Which of 12 crystals of space group Pm reaches a mean nearest-neighbour distance of 1.65 Å within 0.04 Å? I address this with PBEsol calculations in VASP, one candidate after another. Each candidate's mean atomic mass is known in advance, as listed in the following table.

```
candidate	mean atomic mass (u)
Si7Ge9	53.1
Zr2TiTaSi4	65.5
TiPd2PtSi3Ge	76.6
Zr2Si2GeSnN8	38.7
NaCuH2O2	20.1
Cd10Te3Se5S2	98.3
La3LuO6	68.8
FeNiBP	39.1
ZnBe3O4	19.6
ZrHfSi2	81.5
Ti7NiSi8	38.7
AlCu2Ag	65.5
```

In earlier results for crystals of space group Pm, candidates with a higher mean atomic mass mostly showed a larger mean nearest-neighbour distance. I choose the next candidate accordingly. For the first candidate, Cd10Te3Se5S2, the calculation gives 2.63 Å. The result exceeds the target. I therefore choose FeNiBP, whose mean atomic mass is lower at 39.1 u, and obtain 2.05 Å. Too high. A crystal with a lower mean atomic mass comes next, namely ZnBe3O4 at 19.6 u, which gives 1.68 Å. This crystal is the one sought, as its value is close enough to 1.65 Å to meet the tolerance.